**Al2SbAs (P-4m2): setting the mean nearest-neighbour distance by biaxial strain in the (001) plane**

The question is which biaxial strain in the (001) plane brings the mean nearest-neighbour distance of Al2SbAs (P-4m2) to 2.517 Å, within 0.002 Å. Calculations with rSCAN in VASP answer it. The set of possible settings is limited to -2, -1, 0, +1 and +2 %.

Run one is at 0 %. It gives 2.536 Å.

The value so far is too high. It is known that stretching a crystal usually moves its atoms apart. This points to -2 %. The run there gave 2.517 Å. The value falls inside the tolerance. The search took two runs in all.